For MgF2 (rutile), the share of Mg replaced by Zn giving a Poisson's ratio of 0.328 (within 0.004) is determined by a series of PBEsol runs in VASP. Calculations are available for 0, 25, 50, 75 and 100 % only.

The search is started at 0 %, which gives 0.282. The first run was made at the extreme setting and gave a value that is too low, so only settings on one side remain. The next run, at 50 %, gives 0.325. The target is thus met within the tolerance after two runs.